This entry documents a search for the pressure at which ScAlGa2N4 (Pm) attains a lattice parameter b of 3.207 Å (tolerance 0.002 Å), using PET-OMAD-S+D3(BJ) in UPET. The search is restricted to the computed settings, namely 0, 2, 4 and 6 GPa.

A first calculation at 0 GPa gives 3.218 Å.

As pressure usually shortens the lattice parameters, and the value obtained so far was too high, the search continued with 2 GPa. The result was 3.207 Å.

The search is complete. The setting 2 GPa gives 3.207 Å, within the tolerance.